Here's the question. At what biaxial strain in the (11-20) plane does the volume per atom of KNbO3 (R3m) reach 12.4 Å³, within 0.1 Å³? We answer it with WC calculations in SIESTA. We can't pick any setting we like. We can run at -4.5, -3, -1.5 and 0 %, and only there.

First run: 0 %. Result: 12.8 Å³. So far the value is too high. We know that stretching a crystal usually gives it more volume. So the next setting is -1.5 %. It gives 12.6 Å³. Put a straight line through those two points. The target sits at roughly -3.0 %. We run -3 %, the nearest setting, and get 12.3 Å³. This one is within the tolerance. So we are finished. It took three runs.